Finding the pressure that gives Al2GaInN4 (I-4) its target density

The question for Al2GaInN4 (I-4) is at which pressure its density reaches 5.258 g/cm³, within 0.010 g/cm³. We answer it with PBEsol calculations in the unnamed code. For this study, runs are limited to 0, 2.5, 5, 7.5 and 10 GPa, with nothing in between.

Our first run is at 5 GPa. It comes out at 5.324 g/cm³. So far the result is too high. We know that pressure raises the density, so that points to 2.5 GPa as the next setting. It gives 5.256 g/cm³. Good enough: it is inside the tolerance band around 5.258 g/cm³, so no further runs are needed.